# Search of crystals of space group P-6m2 for a set value of elastic constant C11

Among 16 crystals of space group P-6m2, one with an elastic constant C11 of 228 GPa is wanted, to within 20 GPa. The elastic constant C11 is obtained for each candidate in turn with PET-OMat-S, using UPET. Earlier calculations provide the volume per atom of every candidate, as listed in the following table.

| candidate | volume per atom (Å³) |
|---|---|
| Sc2Te2Se | 30.90 |
| HfNbC2 | 12.45 |
| V2CuAuSe4 | 19.41 |
| NdFeCuSi3 | 15.04 |
| HfCo6Si3Ge3 | 12.56 |
| W3Mo2N5 | 10.30 |
| Al6CoRh | 14.91 |
| LaCdGe | 26.14 |
| ZrTaInC | 17.02 |
| Al6CoPt | 15.33 |
| SiC | 11.12 |
| SiSn | 27.92 |
| Ni2Ru2SiGe | 12.55 |
| Cu2SnSb | 19.48 |
| ScTaSbP | 19.96 |
| Zr3Hf2In | 23.11 |

For crystals of space group P-6m2, previous results indicate that the volume per atom and the elastic constant C11 tend to move in opposite directions, a larger volume per atom mostly accompanying a lower elastic constant C11. The next candidate is chosen with this in mind. The search starts with LaCdGe, which gives 118 GPa. This is too low, so the next candidate has a smaller volume per atom: Zr3Hf2In, with 23.11 Å³. It gives 147 GPa. The last two results, taken on a straight line, point to a volume per atom of about 14.65 Å³. Of those still untried, Al6CoRh (14.91 Å³) lies closest, and it gives 210 GPa. Being within the tolerance, this crystal satisfies the search, and no further candidates are examined.